# Which of the crystals of two elements reaches a wanted density

Which of 12 crystals of two elements has a density of 7.4 g/cm³, within 0.6 g/cm³? I calculate the density with SCAN in VASP 6.6.1, one candidate at a time.

Below, the candidates are listed with their known mean atomic mass.

| candidate | mean atomic mass (u) |
|---|---|
| InGe (CsCl type) | 94 |
| InPt3 (Cu3Au type) | 175 |
| TaPt (P4/nmm) | 188 |
| LiSi (Immm) | 18 |
| Mg3As2 (Pn-3m) | 45 |
| Si5Sn3 (Cmm2) | 62 |
| YN (rock salt) | 51 |
| NbPt2 (I4/mmm) | 161 |
| NaAu (CsCl type) | 110 |
| Li3Cd (Fm-3m) | 33 |
| BeO (P4_2/mnm) | 13 |
| FePt (P4/mmm) | 125 |

Earlier results for crystals of two elements show that those with a higher mean atomic mass mostly have a higher density. I used this to choose among the candidates.

1. My first calculation is for NbPt2 and gives 16.8 g/cm³.
2. Since the value is above the target, I choose Si5Sn3, whose mean atomic mass is lower at 62 u. Its result is 4.1 g/cm³.
3. A straight line through the last two results puts the target at a mean atomic mass of about 88 u. Of the remaining candidates, InGe comes nearest (94 u), and it gives 7.1 g/cm³.

It matches the target of 7.4 g/cm³, so the search ends with this crystal.